Out of 15 films with (100) faces, we want the one with an ionisation energy of 7.99 eV, give or take 0.20 eV. Each candidate gets its own PBE run in VASP 6.6.1. Structures first, then these numbers. The structures were relaxed with PBEsol. Here is what earlier calculations give for the band gap of each candidate.

```
candidate        crystal structure                     film  band gap (eV)
Mg2Si2SeO5(100)                  –  12 Å, Se at the surface          0.792
GeO2(100)                     Pbcn                    8.7 Å          1.800
CsRbO2(100)                   Imm2                    6.3 Å          0.617
Ba5P4(100)                    Pnma                    8.3 Å          0.569
HfGeO4(100)                   Cmmm                   13.0 Å          1.194
Si3Sn(100)                    Pmma          7.9 Å, H-capped          0.950
BaBiBrO2(100)                 I4mm                    6.1 Å          1.585
HgSO4(100)                  Pmn2_1                   16.4 Å          1.544
CdSO4(100)                  Pmn2_1                   16.3 Å          3.039
GeSnO4(100)                P-42_1m                    9.2 Å          1.683
Si5Ge(100)                    Imm2          7.7 Å, H-capped          1.187
Al2GaInN4(100)                 I-4                    4.6 Å          0.862
Sc2GeS4(100)                 I-4m2                    5.2 Å          1.004
LiBeAs(100)                 P4/nmm                    3.7 Å          1.407
Ga2O3(100)                    C2/m                   17.9 Å          2.245
```

In films with (100) faces, earlier results link the two. A larger band gap mostly means a higher ionisation energy. We let that steer the choice.

Start with GeO2(100). It comes out at 8.38 eV.

Too high. So next we want a smaller band gap. That's GeSnO4(100), at 1.683 eV. It gives 7.95 eV.

That does it. The value for GeSnO4(100) is 7.95 eV, within range of 7.99 eV.